# Searching crystals that contain silicon for a wanted mean nearest-neighbour distance

Which of these 11 crystals that contain silicon has a mean nearest-neighbour distance of 2.338 Å, within 0.030 Å? The mean nearest-neighbour distance is calculated with PBEsol in VASP, one candidate at a time. The table below gives the known mean atomic mass of each candidate.

<table>
<tr><th>candidate</th><th>structure</th><th>mean atomic mass (u)</th></tr>
<tr><td>SiGeO4</td><td>P-42_1m</td><td>27</td></tr>
<tr><td>Mg4HfSi2SnN8</td><td>P1</td><td>35</td></tr>
<tr><td>Hf2Ni2SiPb</td><td>P-4m2</td><td>118</td></tr>
<tr><td>Si2SnC3</td><td>Cm</td><td>35</td></tr>
<tr><td>SiGe2Sn4Pb</td><td>Pm</td><td>107</td></tr>
<tr><td>ZrHfSi2Se8</td><td>I-4m2</td><td>80</td></tr>
<tr><td>NaRu3Si2</td><td>P6/mmm</td><td>64</td></tr>
<tr><td>V2WMoSi8</td><td>Cmm2</td><td>51</td></tr>
<tr><td>HfSi2SnO8</td><td>Cmmm</td><td>40</td></tr>
<tr><td>VCoSi</td><td>P-62m</td><td>46</td></tr>
<tr><td>NiPd3Si2Ge2</td><td>Pm</td><td>72</td></tr>
</table>

Earlier results for crystals that contain silicon show that those with a higher mean atomic mass mostly have a larger mean nearest-neighbour distance. This helps decide which candidate to try next.

The first candidate is SiGeO4, with a mean nearest-neighbour distance of 1.798 Å.

Too low. We move to a higher mean atomic mass and try NiPd3Si2Ge2 (72 u), which gives 2.394 Å.

From the last two results, a straight line suggests a mean atomic mass of roughly 68 u. We try NaRu3Si2 (64 u), the nearest remaining, and get 2.540 Å.

NaRu3Si2 didn't behave as the rule of thumb suggests, and the result drifted from the target. Other factors besides the mean atomic mass matter here, and we keep going. Since that is too high, we pick VCoSi, whose mean atomic mass is lower at 46 u. Its result is 2.334 Å.

That fits, so the search stops with this crystal.